The task is to find the pressure that gives TaNbC2 (P-6m2) a lattice parameter c of 5.3231 Å, to within 0.0050 Å. The runs use optB88-vdW in CP2K 2026.2. Calculations are available only at the following settings: 0, 5, 10 and 20 GPa.

Starting at 0 GPa, the run gives 5.3795 Å. The value so far is too high. Since pressure usually shortens the lattice parameters, the next run moves to 10 GPa, which gives 5.3263 Å. This lies within the tolerance of the target, so the search ends after two runs.